Screening crystals of space group P3m1 that contain carbon to match a target formation energy

In this example we had 14 crystals of space group P3m1 that contain carbon and wanted to find one with a formation energy of 0.63 eV/atom, within 0.06 eV/atom. We calculated the formation energy with r2SCAN in VASP 6.6.1, one candidate at a time.

For each candidate, the volume per atom was available from earlier calculations, and we gathered these values into the table below.

```
candidate    volume per atom (Å³)
TiNbC                      13.549
Hf3Mo3C2N4                 11.207
GeSnCO                     15.433
Zr3Mo3C2N4                 11.446
VWSi2C4                    11.157
Si3Sn2C3                   17.347
ZrNb2CN2                   11.386
Ge5Sn2C                    22.482
Ti2VSiC4                   11.958
Ti3Mo3C2N4                 10.107
NbGeSnC                    18.576
Zr2Ge3Pb4C3                22.817
Si5Ge4Sn3C4                17.737
TiNb3Si2C6                 12.757
```

Our choice was guided by earlier results for crystals of space group P3m1 that contain carbon. In those, a larger volume per atom had mostly come with a higher formation energy.

1. We began with Ti3Mo3C2N4 and obtained a formation energy of -0.91 eV/atom.
2. This was too low, so next we chose a crystal with a larger volume per atom: NbGeSnC, whose volume per atom is 18.576 Å³. It gave 0.63 eV/atom.

Since this matched the target of 0.63 eV/atom closely enough, we had found the crystal we wanted.